Films that contain selenium with a given surface energy

Which of 12 films that contain selenium has a surface energy of 0.343 J/m², within 0.020 J/m²? The surface energy is calculated for one candidate at a time with r2SCAN in VASP. Earlier calculations give the following mean nearest-neighbour distances for the candidates.

```
candidate         crystal structure    film  mean nearest-neighbour distance (Å)
Hg5TeSe4(100)                 I-4m2   4.4 Å                                2.616
KNi2Se2(101)                 I4/mmm   7.4 Å                                2.484
SnSe(110)                 rock salt  14.7 Å                                2.878
NiTeSe(11-20)                  P3m1   7.5 Å                                2.373
Sn2TeSe(11-20)                 R-3m   6.5 Å                                2.945
Mg3SnPb2Se6(010)               C2/m  12.4 Å                                2.677
SnPbTeSe(100)                P4/nmm   8.8 Å                                2.892
CdCu2GeSe4(100)               I-42m   5.7 Å                                2.338
Cs2Se(001)                     Pnma   5.3 Å                                3.455
Ni3Se4(001)                    C2/m   5.3 Å                                2.224
BaSe(001)                 rock salt   6.7 Å                                3.210
Zn5SeS4(100)                   Imm2   7.7 Å                                2.288
```

In earlier results for films that contain selenium, those with a larger mean nearest-neighbour distance mostly showed a lower surface energy. Candidates are chosen with this in mind.

SnPbTeSe(100) is taken first and gives 0.228 J/m². Too low, so the search turns to a smaller mean nearest-neighbour distance, choosing Mg3SnPb2Se6(010) (2.677 Å), which gives 0.428 J/m². The last two results, joined by a straight line, point to a mean nearest-neighbour distance near 2.768 Å. Among those left, SnSe(110) at 2.878 Å is closest, and it gives 0.344 J/m². This crystal is therefore the one sought, and the search ends.